Which of 11 crystals of the CsCl type has a density of 9.4 g/cm³, within 0.4 g/cm³? I calculate the density one candidate at a time with PET-OMat-S in UPET 0.3.1. The table shows the mean atomic mass, which is known for all candidates.

| candidate | mean atomic mass (u) |
|---|---|
| ScAg | 76 |
| VRh | 77 |
| YP | 60 |
| YAs | 82 |
| NaS | 28 |
| LiMn | 31 |
| ZnIr | 129 |
| TaMo | 138 |
| YSb | 105 |
| CoAg | 83 |
| AgCl | 72 |

Earlier results for crystals of the CsCl type show that those with a higher mean atomic mass mostly have a higher density. I use this to guide the choice.

1. The search begins with ZnIr, with a density of 15.3 g/cm³.
2. Above the target, so the next candidate should have a lower mean atomic mass. VRh, at 77 u, gives 9.1 g/cm³.

This is the crystal I was looking for, so the search ends here.